## Screening crystals of three elements for a set minimum direct gap

We search 10 crystals of three elements for a minimum direct gap of 1.673 eV, allowing 0.090 eV either way. One candidate at a time, the minimum direct gap is calculated with M06 in VASP. Before these calculations, all structures were relaxed with r2SCAN.

We already know the mean atomic mass of all candidates, as the following table shows.

```
candidate,structure,mean atomic mass (u)
Al3Ga2P5,I-4m2,38
Al2BP3,P3m1,26
Al3Ga2Sb5,I-4m2,83
MgZn2Te3,P3m1,90
Al3Ga2As5,I-4m2,60
Ca2AuAs,Heusler,88
MgHg2Te3,P3m1,135
CuPN2,I-42d,31
Be4Te3Se,P-4m2,62
MgCd2Te3,P3m1,105
```

For crystals of three elements, earlier results point to an opposite trend: a higher mean atomic mass mostly means a smaller minimum direct gap. That trend guides our choice. Our first calculation is for Al3Ga2As5, with a result of 2.453 eV. The result is above the target. We therefore move to a higher mean atomic mass and try Ca2AuAs (88 u), which gives 0.772 eV. Drawing a straight line through the last two results, we expect the target near a mean atomic mass of 73 u. The closest remaining candidate is Al3Ga2Sb5, at 83 u, which gives 1.646 eV. This is the crystal we were looking for.